Exercise: at which pressure does the band gap of NaLi2F3 (Immm) reach 8.24 eV, within 0.03 eV? Calculations with PW91 in FLEUR answer this. The structures had been relaxed beforehand with a different method, PBEsol. The available settings are limited to 0, 1.5, 3, 4.5 and 6 GPa.

A first run at 0 GPa yields 7.65 eV. Since the first run sat at the end of the range and came out too low, the search can move in one direction only. Step: 3 GPa, giving 7.97 eV. The last two runs, joined by a straight line, meet the target at about 5.5 GPa. At 6 GPa, the nearest setting, the result is 8.24 eV. This lies within the tolerance, so the search ends after three runs.